## Locating a given electron affinity among films that contain sulfur

The aim is to identify, among 13 films that contain sulfur, a crystal whose electron affinity is 4.8 eV to within 0.2 eV. Candidates are calculated one after another with r2SCAN using GPAW.

The table below lists, for each candidate, the mean nearest-neighbour distance obtained in earlier calculations.

| candidate | crystal structure | film | mean nearest-neighbour distance (Å) |
|---|---|---|---|
| CsLiS(11-20) | P6_3/mmc | 4.3 Å | 2.61 |
| ZnCdSeS(010) | Pmc2_1 | 21.1 Å | 2.42 |
| MgCdSeS(11-20) | P3m1 | 6.3 Å | 2.46 |
| ZnS(001) | P4_2/mnm | 7.6 Å | 2.25 |
| SrS(110) | rock salt | 16.9 Å | 2.96 |
| Na2S(111) | antifluorite | 7.5 Å | 2.80 |
| YTlS2(11-20) | R-3m | 7.9 Å | 2.74 |
| Rb2S(111) | antifluorite | 18.1 Å | 3.36 |
| BaSnS2(010) | P2_1/c | 12.5 Å | 2.69 |
| Li2S(11-20) | P6_3/mmc | 7.8 Å | 2.31 |
| Ga2GeS(110) | I-42d | 7.9 Å | 2.40 |
| PtS(101) | P4_2/mmc | 12.1 Å | 2.28 |
| AlGaS3(001) | C2/m | 13.5 Å | 2.27 |

The choice of candidate is guided by earlier results for films that contain sulfur: where the mean nearest-neighbour distance is larger, the electron affinity is mostly smaller. The first candidate is ZnCdSeS(010), with an electron affinity of 4.1 eV. Too low, so the search moves to a smaller mean nearest-neighbour distance. AlGaS3(001), with 2.27 Å, gives 5.0 eV. As the result falls within the tolerance, this crystal is the one the search was for.